## Which biaxial strain in the (0001) plane puts the density of Ta2Nb2VC5 (R3m) where I want it

Goal: a density of 10.151 g/cm³ for Ta2Nb2VC5 (R3m), within 0.010 g/cm³, by tuning the biaxial strain in the (0001) plane. Calculations: r2SCAN in VASP. Runs are possible at -0.75, 0, +0.75 and +1.5 % and at no other setting.

First setting tried: −0.75 %. Result: 10.245 g/cm³. So far the result is too high. I know that stretching a crystal usually lowers its density, so the next setting to try was 0 %. It gave 10.147 g/cm³. That matches 10.151 g/cm³ within tolerance. Done.